Among 12 crystals that contain mercury, we seek one whose formation energy is −0.754 eV/atom within 0.080 eV/atom, calculating candidates one by one with PBEsol in VASP 6.6.1.

From earlier work, the mean nearest-neighbour distance is available for each of the candidates, and is collected in the following table.

| candidate | mean nearest-neighbour distance (Å) |
|---|---|
| HgPd2Te3 (P-3m1) | 2.66 |
| Na3Hg (Fm-3m) | 3.28 |
| CaHgF4 (Cmmm) | 2.26 |
| GaCuHg2S4 (Aem2) | 2.34 |
| ZnCdHg2S4 (Amm2) | 2.43 |
| Mg2Cd2HgSe4S (Pm) | 2.56 |
| TaHg3 (Cu3Au type) | 3.02 |
| HgGeO3 (C2/m) | 1.92 |
| CdHgSb (half-Heusler) | 2.96 |
| Hg2TeS (Cm) | 2.62 |
| HgHF (P4/nmm) | 2.24 |
| Ba2HgTeO6 (Fm-3m) | 2.19 |

In earlier results for crystals that contain mercury, the mean nearest-neighbour distances and formation energies have mostly risen together, a larger mean nearest-neighbour distance usually meaning a higher formation energy. The selection follows this pattern. The calculation for Na3Hg, the first candidate, yields −0.134 eV/atom. The value lies above the target, and CdHgSb, whose mean nearest-neighbour distance of 2.96 Å is smaller, is tried next. The result is 0.142 eV/atom. That CdHgSb moves the result away from the target indicates that the mean nearest-neighbour distance is only a partial guide. The search is continued. To lower the result, a candidate with a smaller mean nearest-neighbour distance is needed, and Mg2Cd2HgSe4S (2.56 Å) is calculated next, giving −0.761 eV/atom. This is the crystal that was sought, and the search ends after three runs.